**Finding a crystal with a given transverse speed of sound among crystals that contain cobalt**

Which of 12 crystals that contain cobalt has a transverse speed of sound of 2.247 km/s, within 0.030 km/s? To answer this, the transverse speed of sound of one candidate after another is calculated with EAM in LAMMPS 22 Jul 2025.

Each candidate's mean atomic mass, which is already available, is given in the table below.

```
candidate           mean atomic mass (u)
CoCu2Ag (R3m)                       73.5
FeCoNi2 (R-3m)                      58.0
CoPd2Pt (P2/m)                     116.7
CoCu4 (I4/m)                        62.6
CoNiPt2 (Pmmm)                     126.9
Co2NiPd2 (R3m)                      77.9
CoCu3 (Cu3Au type)                  62.4
CoNi2Cu2 (R3m)                      60.7
CoCuAg (P3m1)                       76.8
CoNiCu2 (R-3m)                      61.2
FeCo2Pd2 (R3m)                      77.3
Co2Cu (CdI2 type)                   60.5
```

The search is guided by a trend seen in earlier results for crystals that contain cobalt, where a higher mean atomic mass mostly comes with a lower transverse speed of sound.

1. The search starts with CoNiCu2. Its calculated transverse speed of sound is 2.760 km/s.
2. As the result exceeds the target, we turn to a crystal with a higher mean atomic mass, namely CoPd2Pt (116.7 u), which yields 2.258 km/s.

After two runs, the target is reached: CoPd2Pt gives 2.258 km/s, close enough to 2.247 km/s.